# Protocol: selecting one of the crystals that contain boron by its transverse speed of sound

Using MACE with MACE-MPA-0, I determine which of 14 crystals that contain boron has a transverse speed of sound of 6.4 km/s, to within 0.2 km/s, by calculating one candidate after another. The table below lists the volume per atom of each candidate, taken from earlier calculations.

| candidate | structure | volume per atom (Å³) |
|---|---|---|
| AlGa2BAs4 | Cm | 21.1 |
| ScInB2O6 | R32 | 10.6 |
| B3SbAsP | Imm2 | 14.5 |
| FeCo2Mo3B3 | Amm2 | 10.2 |
| Ga2Ni6B | P-62m | 10.9 |
| Al2GaBN4 | Pmm2 | 9.6 |
| Cr4BC | I422 | 8.9 |
| AlGaBP3 | P3m1 | 17.7 |
| Al2B4PN5 | C222 | 8.5 |
| CrB2 | P6_3/mmc | 7.8 |
| InBAsP | I2_12_12_1 | 19.5 |
| CoPtB | Ima2 | 10.6 |
| GaBPN | P3m1 | 12.2 |
| B8Sb4As3P | I-4m2 | 15.7 |

I guide the choice by a trend seen in earlier results for crystals that contain boron: those with a larger volume per atom mostly have a lower transverse speed of sound.

My first calculation is for ScInB2O6. It gives 4.1 km/s. The value is below the target. I move to CrB2, whose volume per atom is smaller (7.8 Å³), and obtain 6.4 km/s. The result is close enough to 6.4 km/s, so this crystal is my answer.